**Finding the share of S replaced by Se that gives HfSnS4 (Pc) the lattice parameter b we want**

We run VASP with PBEsol on HfSnS4 (Pc) and change the share of S replaced by Se until the lattice parameter b lands on 6.596 Å, within 0.020 Å. We can only run calculations at 0, 12.5, 50, 75 and 100 %, so those are the settings we have to work with.

We start at 0 % and get 6.290 Å. Starting at an end of the range, we get a value that is too low. That leaves one direction to search in. 12.5 % comes next and gives 6.368 Å.

A straight line through the last two runs hits the target at about 49 %. The nearest setting we can use is 50 %, and it gives 6.488 Å. The linear estimate from the last two runs puts the target at about 84 %. So we go to 75 %, the nearest setting we have, which gives 6.592 Å. That falls inside the tolerance around the target, and we are done after four runs.